Which biaxial strain in the (001) plane gives SnSiO4 (P2_1/c) a volume per atom of 9.930 Å³, within 0.030 Å³? Calculations with r2SCAN, carried out in VASP 6.6.1, settle this. Calculations are available only at -2.4, -1.2, 0, +1.2 and +2.4 %.

The first setting tried is 0 %. It gives 9.788 Å³. So far the value is too low. The relevant fact is that stretching a crystal usually gives it more volume. Accordingly, +2.4 % is tried next. Its result is 10.119 Å³.

A linear estimate from the last two results points to about +1.0 %. The closest setting that can be used is +1.2 %. It yields 9.951 Å³. The target of 9.930 Å³ is thus met within the tolerance. The search ends after three runs.